Task: find which of 15 crystals of space group R-3 that contain oxygen has a mean nearest-neighbour distance of 2.04 Å, within 0.01 Å. The mean nearest-neighbour distance is calculated for one candidate at a time with LDA in SIESTA. Candidates and their known mean atomic mass:

```
candidate	mean atomic mass (u)
KSbO3	41.77
Li8NbO6	16.29
CdPbO3	73.52
CdTiO3	41.65
Li8SnO6	18.01
Na2TaNbO6	41.58
CdSiO3	37.70
MgHfO3	50.16
Li8PbO6	23.91
AlGaO3	28.94
Li8TiO6	13.29
Li2WGeO6	36.63
HfCdO3	67.78
MgSnO3	38.20
W3MoO12	52.47
```

Within crystals of space group R-3 that contain oxygen, candidates with a higher mean atomic mass have mostly shown a larger mean nearest-neighbour distance in earlier results, which directs the selection. Li8PbO6 comes first and gives 1.92 Å. Since the value is too low, the next candidate is KSbO3, whose mean atomic mass is higher (41.77 u). Result: 2.12 Å. The linear estimate from the last two results is a mean atomic mass of about 34.63 u. The closest candidate left is Li2WGeO6, at 36.63 u, which gives 1.90 Å. The last two results give a linear estimate of about 39.90 u for the mean atomic mass, so Na2TaNbO6, at 41.58 u, is next. It gives 2.04 Å. The crystal therefore meets the target 2.04 Å, which completes the search.